This entry seeks the biaxial strain in the (001) plane at which TaAgO3 (cubic perovskite) has a band gap of 1.467 eV. A deviation of 0.010 eV is accepted. The runs use PBEsol in VASP. Only the settings 0, +1.5, +3 and +4.5 % are available for runs.

The search starts at 0 %. The value there is 1.605 eV. The opening run used the extreme setting at one end. Its value lay above the target. The remaining candidates all lie on one side of it. Of these, +3 % comes next. It yields 1.467 eV. This lies within the tolerance, and the search ends.